The volume per atom of Y3AlO6 (R3) is calculated at several values of strain along [11-20] under uniaxial stress with PBEsol in CP2K, until it reaches 12.549 Å³ to within 0.008 Å³. Runs can be carried out at -3.6, -2.4, -1.2 and 0 %, and nowhere in between.

A first run at 0 % yields 12.565 Å³. At this stage the result is too high. It is known that stretching a crystal usually gives it more volume, so the search moved to -1.2 %, which gave 12.525 Å³. Neither -1.2 % nor 0 % gives a result within the tolerance, although the target, 12.549 Å³, lies between them. The closer of the pair is 0 %, at 12.565 Å³. Interpolating linearly between them gives an estimate of about -0.5 %.